Question: for which share of As replaced by P is the mean nearest-neighbour distance of CoNiAs2 (Pmma) equal to 2.39 Å, within 0.01 Å? I settle it with calculations at the PBEsol level in GPAW. For the calculations, I am limited to 0, 25, 50, 75 and 100 %.

At 75 % I obtain 2.29 Å.
The value is below the target. To learn which direction raises it, I run a second point at 25 % and get 2.33 Å.
Still not far enough. I move on to 0 % and obtain 2.39 Å.
The result lies within the tolerance, and I end the search.

The following table gathers the runs in sequence, from the first to the last.

```
share replaced (%),mean nearest-neighbour distance (Å)
75,2.29
25,2.33
0,2.39
```